### Screening of crystals that contain zirconium for transverse speed of sound

The task is to identify which of 11 crystals that contain zirconium has a transverse speed of sound of 2.69 km/s, within 0.04 km/s. The transverse speed of sound is calculated for one candidate at a time with MACE-MPA-0 in MACE.

The mean atomic masses of the candidates are known beforehand and are tabulated below.

```
candidate            mean atomic mass (u)
ZrMo2 (cubic Laves)                 94.37
ZrSi3Ge2N8 (C2/m)                   30.91
ZrNbO4 (P2_1)                       41.35
Zr3HfO8 (C222)                      48.35
ZrTiNi4Si4 (Cmmm)                   48.62
Zr3Ta3Mo2Si4 (Amm2)                 93.40
ZrAlFe4 (Pmma)                      56.93
Zr2HfTiNbN5 (Imm2)                  57.17
ZrHfPb2O6 (P4/mmm)                  78.01
MgZr2P3Cl (P4/mmm)                  47.88
ZrZn2In (P4/mmm)                    84.20
```

Previous results for crystals that contain zirconium suggest that a higher mean atomic mass is mostly accompanied by a lower transverse speed of sound. The next candidate is chosen on this basis.

Starting with ZrSi3Ge2N8, the calculation yields a transverse speed of sound of 5.15 km/s. The result lies above the target, so Zr3Ta3Mo2Si4 is taken next because of its higher mean atomic mass of 93.40 u. It gives 3.20 km/s. To lower the result, the next crystal has a higher mean atomic mass: ZrMo2, at 94.37 u. Its calculation gives 2.69 km/s. The crystal sought has thus been found after three runs.